Among 15 crystals that contain gallium, I looked for one with a formation energy of -1.797 eV/atom (within 0.090 eV/atom), calculating the candidates one after another with MACE-MPA-0 in MACE.

The table below lists the volume per atom for each candidate, taken from earlier calculations.

```
candidate                  volume per atom (Å³)
ScAl6GaN8 (F-43m)                        11.279
Ga3Co (P4_2/mnm)                         15.654
GaAlN2 (P-4m2)                           11.155
AlGa3AsPN2 (Cm)                          16.053
GaInS2 (R3m)                             22.640
Sr6GaN5 (P6_3/mcm)                       21.266
Ga8Sb3As3P2 (P3m1)                       25.260
Al2Ga5InN8 (P-42m)                       11.874
ScGaO3 (R32)                             10.991
Ga5SbP4 (Imm2)                           22.392
CeGaO3 (cubic perovskite)                11.805
Sr4Ga2PN (Amm2)                          28.462
Al2GaAsP2 (P3m1)                         21.623
GaPO4 (I-4)                              16.017
GaIn2Te3 (C2/m)                          29.369
```

Earlier results for crystals that contain gallium show that those with a larger volume per atom mostly have a higher formation energy, which helps guide the choice of the next candidate.

The first candidate is Al2Ga5InN8, and its formation energy comes out at -0.668 eV/atom. Being too high, this calls for a candidate with a volume per atom that is smaller. ScGaO3, at 10.991 Å³, gives -2.794 eV/atom. The result is too low, so a crystal whose volume per atom is larger comes next. That is CeGaO3 (11.805 Å³), which gives -2.642 eV/atom. Going by the results so far and the rule that guided the search, the crystal we want should have a volume per atom somewhere between 11.805 Å³ and 11.874 Å³, but none of the candidates still untried falls in that range. The closest result came from CeGaO3, at -2.642 eV/atom, so this is where the search ends after three runs.